Which of 11 crystals that contain silicon has a Fermi velocity of 10.015 ×10⁵ m/s, within 0.300 ×10⁵ m/s? To find out, the Fermi velocity is calculated with revTPSS in VASP, one candidate at a time.

What earlier calculations tell us about the volume per atom of the candidates is summarised in this table.

| candidate | volume per atom (Å³) |
|---|---|
| PtSi (zinc blende) | 19.375 |
| TiTaSiC (R3m) | 13.338 |
| Fe3Si (Cu3Au type) | 11.030 |
| HfTaSiC (R3m) | 14.493 |
| Si3Ge (R-3m) | 22.046 |
| SiGe (NiAs type) | 17.567 |
| NbNiSi (half-Heusler) | 14.758 |
| PdPtSi (half-Heusler) | 15.145 |
| Si3C (P3m1) | 14.476 |
| PtSi (CsCl type) | 14.083 |
| HfVSiC (R3m) | 13.366 |

Past results for crystals that contain silicon suggest that a larger volume per atom mostly comes with a higher Fermi velocity. The search leans on that tendency when picking candidates. The search starts with Fe3Si, which gives 2.683 ×10⁵ m/s. Since the value is below the target, the search moves to a crystal with a larger volume per atom, namely PtSi (zinc blende) (19.375 Å³), which gives 9.717 ×10⁵ m/s. With that, the target of 10.015 ×10⁵ m/s is met within the tolerance, and the search has found its crystal after two runs.